## Finding the strain along [001] under uniaxial stress at which ZrHf3N4 (C2/m) reaches a target uniaxial stress

To find the strain along [001] under uniaxial stress that brings the uniaxial stress of ZrHf3N4 (C2/m) to 5.8 GPa (tolerance 0.6 GPa), we ran a series of PET-OMat-S calculations in UPET. Only the settings -2, -1, +1 and +2 % are accessible in the present set of runs.

The first run, at -2 %, gives -6.3 GPa.

At this stage the result was too low. It is known that more stretching needs more tensile stress, so +1 % was chosen next, giving 2.8 GPa.

Linear estimation from the last two results places the target near +2.0 %, so we ran +2 %, which yields 5.7 GPa.

The result agrees with the target of 5.8 GPa within the tolerance, so the search stopped here.